# Memo: strain along [001] under uniaxial stress needed to reach a target transverse strain for HfSnO4 (Cmmm)

Question: at which strain along [001] under uniaxial stress does the transverse strain of HfSnO4 (Cmmm) reach 0.18 %, within 0.03 %? Calculations with PBE in VASP are used to answer it. Only the following settings can be checked: -1, -0.5, +0.5 and +1 %.

A first calculation at +1 % returns −0.33 %.

So far the value is too low, and a crystal that is stretched in one direction usually shrinks across it. On that basis +0.5 % is next. Outcome: −0.16 %.

On a linear estimate the target lies at about −0.50 %. Running at the nearest available setting, −0.5 %, yields 0.17 %.

That is within tolerance of the target, so the search stops here.